The question here is the share of In replaced by Ga at which In4SbP3 (P-43m) attains a density of 4.94 g/cm³, within 0.02 g/cm³, and it is answered by calculations with r2SCAN in the unnamed code. Runs could be performed at 0, 25, 50, 75 and 100 % and at no other settings.

The search begins at 75 %, which gives 4.74 g/cm³.

The value falls short of the target, and with only one run the direction is unknown. A second run at 50 % gives 4.85 g/cm³.

By a linear estimate from the last two runs, the target lies at about 30 %. At 25 %, the nearest setting available, the value is 4.94 g/cm³.

The target is reached at 25 %, which gives 4.94 g/cm³.